Aim: a crystal among 9 crystals of space group I4/mmm with an elastic constant C33 of 540 GPa, within 20 GPa. Method: PET-OMat-S in UPET 0.3.1, one candidate at a time.

For each candidate the mean nearest-neighbour distance is available from earlier calculations and is listed here.

```
candidate  mean nearest-neighbour distance (Å)
CoCu8                                     2.54
Ni8W                                      2.51
HfAl3                                     2.83
Pd3Pt5                                    2.79
Ta2VC3                                    2.15
Co2RuSi6                                  2.34
NbV4C5                                    2.06
Fe2CoPt5                                  2.72
BaZn2B2                                   2.43
```

Guide for the search: among crystals of space group I4/mmm, earlier results show that a larger mean nearest-neighbour distance mostly comes with a lower elastic constant C33.

The first candidate is BaZn2B2, which gives 74 GPa.

The value is below the target. I move to NbV4C5, whose mean nearest-neighbour distance is smaller (2.06 Å), and obtain 564 GPa.

The linear estimate points to a mean nearest-neighbour distance of about 2.08 Å. I take Ta2VC3, whose mean nearest-neighbour distance of 2.15 Å is nearest among the remaining ones, and get 554 GPa.

That matches the target of 540 GPa within the tolerance, and I stop after three runs.